Our task is to find the share of Ga replaced by Al for which the lattice parameter b of Ga2AsP (P2_1/m) comes to 3.932 Å, allowing a deviation of 0.001 Å. The calculations are done with PET-OMAD-S in UPET. The calculations can only be run at the following settings: 0, 25, 62.5, 75 and 100 %.

We begin at 100 % and obtain 3.936 Å. With the starting setting at one extreme and its result too high, the remaining options all lay in one direction. Following that direction, 62.5 % was run next and gave 3.932 Å. That is close enough to the target of 3.932 Å, and no further runs were needed. In total the search took two runs.